Screening crystals of space group P3m1 by minimum direct gap

The task: among 11 crystals of space group P3m1, find one with a minimum direct gap of 1.8 eV, within 0.2 eV. Each candidate is calculated in turn with r2SCAN in VASP. All structures come from an earlier relaxation with PBE.

For every candidate, the mean atomic mass is known in advance:

| candidate | mean atomic mass (u) |
|---|---|
| LaAgSO | 73.71 |
| Zn2SeS | 60.45 |
| MgZn2CdO4 | 41.43 |
| LaYO3 | 55.16 |
| Cd4Te2SeS | 101.98 |
| BaSrCaMgSn2O8 | 46.77 |
| ScAlGa4N6 | 36.24 |
| Mg2CdO3 | 34.84 |
| LuY2ScO6 | 49.37 |
| ZnHgS2 | 82.52 |
| Cd2TeSe | 107.85 |

We can use a trend here. Earlier results for crystals of space group P3m1 show that the minimum direct gap is mostly smaller where the mean atomic mass is higher. This points to the next candidate.

The first candidate is Cd4Te2SeS. Its minimum direct gap comes out at 0.5 eV. That is too low. So a crystal with a lower mean atomic mass comes next: LaAgSO, whose mean atomic mass is 73.71 u. It gives 0.3 eV. The result for LaAgSO moved away from the target. The rule of thumb failed here. Mean atomic mass is not all that counts. The search goes on. As the value falls short of the target, the next candidate should have a lower mean atomic mass. This is LuY2ScO6, at 49.37 u, which gives 4.6 eV. Draw a straight line through the last two results. It reaches the target near a mean atomic mass of 65.22 u. The closest remaining candidate is Zn2SeS (60.45 u), which gives 1.9 eV. The result matches 1.8 eV within the tolerance. The search among the crystals stops here.